### Selecting from crystals that contain arsenic by maximum zone-centre phonon frequency without LO shift

Among 10 crystals that contain arsenic, the aim is to find a crystal with a maximum zone-centre phonon frequency without LO shift of 395 cm⁻¹, within 8 cm⁻¹. Each candidate is calculated in turn, using PET-OMAD-S in UPET.

The following table gives the mean nearest-neighbour distance of the candidates, taken from calculations made earlier.

\begin{tabular}{lr}
\hline
candidate & mean nearest-neighbour distance (Å) \\
\hline
Ga2In3As3P2 (R3m) & 2.49 \\
In6Sb2As3P (Cm) & 2.73 \\
NbAsP (C2/m) & 2.49 \\
MgSiAs2 (Pna2\_1) & 2.41 \\
In5Sb3As2 (I-4m2) & 2.73 \\
Ga2InSbAs2 (I-4m2) & 2.54 \\
MgIrAs2 (R3m) & 2.41 \\
SiPbAs2 (I-42d) & 2.52 \\
Zn2AsI (P-6m2) & 2.69 \\
GaIn3As2P2 (Pmm2) & 2.49 \\
\hline
\end{tabular}

Among crystals that contain arsenic, earlier results show that those with a larger mean nearest-neighbour distance mostly have a lower maximum zone-centre phonon frequency without LO shift. This guides the choice of the next candidate.

Starting the search, GaIn3As2P2 is calculated first and gives 325 cm⁻¹.

Since the result lies below the target, a crystal with a smaller mean nearest-neighbour distance is taken next: MgSiAs2, at 2.41 Å, which gives 400 cm⁻¹.

This crystal satisfies the target within the tolerance, which ends the search after two runs.